**Screening crystals of two elements for a target elastic constant C44**

We ask which of 9 crystals of two elements has an elastic constant C44 of 39 GPa, within 6 GPa, and calculate the elastic constant C44 one candidate at a time with revPBE in SIESTA 5.4.2. From earlier calculations, the volume per atom of each candidate is known:

```
candidate	volume per atom (Å³)
AlAs (wurtzite)	24.12
NbRh3 (Cu3Au type)	14.95
NbC (rock salt)	11.40
Ge3C (P-4m2)	18.31
TiC (rock salt)	10.33
NbIr3 (Cu3Au type)	15.21
InAs (zinc blende)	30.82
SiGe (zinc blende)	22.86
Na2O (Pn-3m)	22.14
```

Among crystals of two elements, a larger volume per atom mostly goes with a lower elastic constant C44, according to earlier results. The search uses this to pick the next candidate.

NbC comes first and gives 164 GPa. The result exceeds the target. We therefore pick Na2O, whose volume per atom is larger at 22.14 Å³, and obtain 14 GPa. A linear estimate from the last two results suggests a volume per atom of about 20.35 Å³. Among those left, Ge3C is closest with 18.31 Å³. Its result is 72 GPa. After three runs, the search ends without a match. The results so far and the search rule place the volume per atom of the wanted crystal between 18.31 Å³ and 22.14 Å³, yet none of the untried candidates falls in that range. The closest result belongs to Na2O, at 14 GPa.